It is asked which of 13 crystals that contain lithium has a transverse speed of sound of 1.8 km/s, within 0.1 km/s. The transverse speed of sound is calculated with PBE in SIESTA for one candidate at a time.

The mean nearest-neighbour distance of each candidate is known from earlier calculations and is listed in the table below.

| candidate | structure | mean nearest-neighbour distance (Å) |
|---|---|---|
| LiCl | rock salt | 2.588 |
| LiMgPdSn | F-43m | 2.834 |
| Li2NiH4 | I4/mmm | 1.695 |
| Na2LiAlF6 | Fm-3m | 2.019 |
| NaLiMgC2O6 | R3 | 1.525 |
| Li6SeC | P-6m2 | 2.211 |
| NaLiNb2O4 | P-3m1 | 2.178 |
| NaLiBrCl | R3m | 2.740 |
| Li2MgHg | P4/mmm | 2.913 |
| Li2IBr | P4/mmm | 2.879 |
| Li6CS | P-6m2 | 2.186 |
| LiPb | CsCl type | 3.108 |
| Li3As | P6_3/mmc | 2.567 |

Among crystals that contain lithium, earlier results indicate that the transverse speed of sound is mostly lower where the mean nearest-neighbour distance is larger. The candidates are selected with this in mind.

1. The calculation is first performed for Li2IBr, yielding a transverse speed of sound of 2.0 km/s.
2. This result is too high, so a crystal with a larger mean nearest-neighbour distance is taken next: Li2MgHg, with a mean nearest-neighbour distance of 2.913 Å. It gives 1.8 km/s.

The result lies within the tolerance of the target, so this is the crystal that was looked for, and the search is concluded after two runs.